We sought the strain along [0001] under uniaxial stress at which WMoN2 (P3m1) had a mean nearest-neighbour distance of 2.013 Å, within 0.002 Å, and answered the question with PBE in VASP. Only the settings 0, +0.75, +1.5 and +2.25 % were open to calculation.

A first run was made at 0 %. It gave 1.994 Å. So far the result had been too low. It is known that stretching a crystal usually moves its atoms apart. The search therefore moved to +1.5 %, and this gave 2.014 Å. The result was therefore close enough to the target of 2.013 Å, and no further runs were made. By interpolation between the runs, exactly 2.013 Å corresponded to about +1.425 %.